In this example we had 9 crystals of space group P-3m1 that contain chlorine and wanted to find one with a band gap of 4.845 eV, within 0.200 eV. We calculated the band gap with PBE in Quantum ESPRESSO, one candidate at a time. The mean nearest-neighbour distance of each candidate was already known from earlier calculations. We listed these values in the table below.

```
candidate	mean nearest-neighbour distance (Å)
Cs2CrAgCl6	2.676
Na2ZrWCl6	2.618
Na3ICl2	2.959
Rb2MnAuCl6	2.726
KTlCl2	3.208
K2ZrWCl6	2.722
K2MnAuCl6	2.674
Cs3BrCl2	3.648
Ca2PbCl6	2.906
```

We used a trend seen in earlier results for crystals of space group P-3m1 that contain chlorine: those with a larger mean nearest-neighbour distance mostly had a larger band gap. This guided which candidate we picked.

1. Our first calculation was for Na2ZrWCl6, which gave 0.368 eV.
2. The result was below the target. We therefore picked Cs3BrCl2, with a larger mean nearest-neighbour distance of 3.648 Å, and got 4.737 eV.

Its result fell within the tolerance of the target, and we ended the search after two runs.